Suppose we want the minimum direct gap of Cd5Te4Se (I-4) to be 1.381 eV, give or take 0.006 eV. What strain along [110] under uniaxial stress is needed? Calculations with HSE06@PBE, using GPAW, will tell us. The crystal structures used here had already been relaxed with PBEsol, which is a different method. You cannot pick any setting you like, though. A run can be carried out at 0, +1.5, +3 and +4.5 % only.

A first run at +4.5 % returns 1.287 eV. Our first run sat at one end of the range of settings, and the value it gave was too low. The only way forward is towards the other end, so we try +3 % next and obtain 1.336 eV. A straight line through the last two runs reaches the target at about +1.6 %. The nearest setting available is +1.5 %, which gives 1.377 eV. This lies within the tolerance, so the search is finished after three runs.